**Screening crystals of space group P6/mmm by density**

The question now is which of 9 crystals of space group P6/mmm has a density of 3.8 g/cm³, to within 0.2 g/cm³. I calculate the density with LDA in the unnamed code, one candidate at a time. Each candidate comes with a known mean atomic mass, given in this table.

```
candidate	mean atomic mass (u)
YHg2	163.36
B	10.81
V	50.94
P	30.97
Zr	91.22
In	114.82
YbB2	64.89
Ni	58.69
Y	88.91
```

Earlier results for crystals of space group P6/mmm show that those with a higher mean atomic mass mostly have a higher density. I use this to guide my choice.

Starting with Y, I get 5.0 g/cm³.

Since the value lies above the target, I choose a crystal with a lower mean atomic mass. This is Ni (58.69 u), which gives 9.5 g/cm³.

Contrary to what the rule of thumb suggests, Ni is further from the target than before. The mean atomic mass alone does not settle the matter, so I go on. Since the value lies above the target, I choose a crystal with a lower mean atomic mass. This is B (10.81 u), which gives 2.8 g/cm³.

Drawing a straight line through the two latest points, I expect the target at a mean atomic mass of about 17.96 u. I take P, at 30.97 u, the nearest one left, and obtain 3.8 g/cm³.

That is within the tolerance, so this is the crystal I was looking for.